**VInO3 (R32): finding the biaxial strain in the (0001) plane that gives a chosen density**

The question is which biaxial strain in the (0001) plane gives VInO3 (R32) a density of 5.928 g/cm³, to within 0.010 g/cm³. I answered it with MACE-MPA-0 calculations in MACE 0.3.16. Runs are only available at 0, +1.2, +2.4 and +3.6 %.

A first run at 0 % gives 5.991 g/cm³. Stretching a crystal usually lowers its density. With the current value too high, that points to +2.4 %, and the run there gives 5.862 g/cm³.

A linear estimate from the last two runs points to about +1.2 %, so I ran the nearest setting, +1.2 %: 5.927 g/cm³. Close enough to 5.928 g/cm³, so that ends the search after three runs.